The goal is a band gap of 2.436 eV for SrO (CsCl type), within 0.007 eV. The setting varied is the pressure. Calculations use PBEsol+D3 in PySCF. Before these calculations, the structures had been relaxed with HSE06. Runs are possible only at the following settings: 0, 5, 10, 15 and 20 GPa.

The starting setting is 0 GPa. The calculated value there is 2.582 eV.
An extreme setting was used first. Its result is too high. This leaves the settings on one side only. The workflow selects 10 GPa from them and obtains 2.521 eV.
A linear estimate from the last two runs puts the target near 23.9 GPa. The closest setting that can be used is 20 GPa. It gives 2.433 eV.
The result matches the target of 2.436 eV within the tolerance. No further runs are needed.